### Adjustment of the ionisation energy of TiO2 (P4_2/mnm) by thickness of a film with (100) faces

The aim is to determine the thickness of a film with (100) faces for which TiO2 (P4_2/mnm) attains an ionisation energy of 7.750 eV, within a tolerance of 0.020 eV. The calculations are carried out in GPAW with PBE. Calculations are available only at the following settings: 4.6, 7, 9.3 and 11.6 Å.

At 11.6 Å, the initial calculation yields 7.614 eV.

At the extreme setting used first, the value was too low. This leaves only the settings on one side to be tried. The run at 9.3 Å gives 7.677 eV.

Although the last step brought the value closer to the target, it was insufficient, and a run at 7 Å, further along, follows. It yields 7.758 eV.

This lies within the tolerance around the target of 7.750 eV, and the search ends after three runs.